### A crystal with a set mean nearest-neighbour distance, sought among crystals of four elements

A search is made among 13 crystals of four elements for a mean nearest-neighbour distance of 2.41 Å, within 0.02 Å. One candidate at a time is calculated, with MS2 in VASP 6.6.1. For guidance, the already known mean atomic mass of every candidate is tabulated below.

```
candidate	structure	mean atomic mass (u)
BaCaZr2O6	I-42m	45.6
Sc8AlInN10	P-1	32.1
LaYMgO4	I4mm	45.2
CoNiSiGe	P4mm	54.6
NaLaTi2O6	I-42m	35.4
K2TaNbO6	Fm-3m	44.8
Y2ScAl2N5	R3m	34.7
SrCaZr2O6	I-42m	40.6
KAs4BrO6	P6/mmm	42.9
TiAl2CoNi2	Amm2	46.4
ScAlSi2O7	C2	21.8
GaInAsN	R3m	68.4
Sc3AlInN5	R3m	34.7
```

Previous results for crystals of four elements indicate that a higher mean atomic mass mostly comes with a larger mean nearest-neighbour distance. Candidates were chosen with this in mind.

First candidate: K2TaNbO6. Result: 2.17 Å.

Below target, so the next candidate has a higher mean atomic mass: CoNiSiGe at 54.6 u, giving 2.42 Å.

With this, a crystal matching the target of 2.41 Å is identified. The search ends here.